## Worked example: choosing from films that contain aluminium by minimum direct gap

We are given 10 films that contain aluminium and wish to find one whose minimum direct gap lies within 0.1 eV of 3.4 eV. The minimum direct gap is computed for a single candidate at a time, with r2SCAN in VASP 6.6.1.

From earlier calculations, the mean nearest-neighbour distance of each candidate is already known, as listed below.

| candidate | crystal structure | film | mean nearest-neighbour distance (Å) |
|---|---|---|---|
| AlInSbP(11-20) | R3m | 4.3 Å | 2.434 |
| Al2GaAs3(11-20) | P3m1 | 6.0 Å | 2.437 |
| Al3Ga2Sb5(100) | Imm2 | 8.7 Å | 2.652 |
| Al2GaAsP2(11-20) | P3m1 | 5.9 Å | 2.353 |
| Al3AsPN(11-20) | P3m1 | 7.3 Å | 2.100 |
| AlN(10-10) | wurtzite | 13.6 Å | 1.845 |
| AlGa4As5(100) | Imm2 | 6.0 Å | 2.439 |
| Al3Ga2Sb4P(11-20) | R3m | 8.5 Å | 2.556 |
| Sc2AlN3(001) | C2/m | 17.7 Å | 2.085 |
| AlIn2Sb3(11-20) | P3m1 | 6.8 Å | 2.748 |

In earlier results for films that contain aluminium, those with a larger mean nearest-neighbour distance have mostly had a smaller minimum direct gap, so we choose candidates with this in mind.

1. We begin with Al3Ga2Sb5(100), and its minimum direct gap is found to be 1.0 eV.
2. The target has not been reached, and so the next choice is AlN(10-10), with a smaller mean nearest-neighbour distance (1.845 Å). This gives 3.3 eV.

So this is the crystal we were seeking, and no further candidates need be examined.